For 8 crystals that contain sulfur, the density of states near the Fermi level is computed candidate by candidate with LDA in the unnamed code until one reaches 0.18 states/eV per atom within 0.01 states/eV per atom. Structural relaxation was performed with PBE+D3(BJ) before the property calculations.

Known values of mean atomic mass for all candidates are as follows.

| candidate | mean atomic mass (u) |
|---|---|
| VWS4 (P-6m2) | 60.50 |
| VMoTeS3 (P3m1) | 61.78 |
| TlAuS2 (P3m1) | 116.37 |
| VWTeS3 (P3m1) | 76.43 |
| VReTeS3 (P3m1) | 76.82 |
| InAuS2 (P3m1) | 93.98 |
| AuBiS2 (P3m1) | 117.52 |
| VPtS4 (P2/m) | 62.38 |

Earlier results for crystals that contain sulfur show that a higher mean atomic mass mostly accompanies a lower density of states near the Fermi level. This trend guides the choice of candidates. Starting with VWS4, the density of states near the Fermi level is 0.51 states/eV per atom. The next candidate, InAuS2, has a higher mean atomic mass of 93.98 u, chosen because the last result was too high. Its result is 0.18 states/eV per atom. This crystal is therefore identified as the one sought, and no further candidates are examined.